At which biaxial strain in the (001) plane does the minimum direct gap of Ba2HfTiO6 (P4/mmm) reach 2.000 eV, within 0.004 eV? PBEsol calculations in Quantum ESPRESSO answer this. The accessible settings are limited to -1.5, 0, +1.5 and +3 %.

The first run, at 0 %, gives 1.992 eV.

The value lies below the target. With one point the direction is unknown, so a second run follows at +3 %, giving 1.908 eV.

The step took the value away from the target. Going to -1.5 % instead gives 2.002 eV.

This is within the tolerance, so the search ends.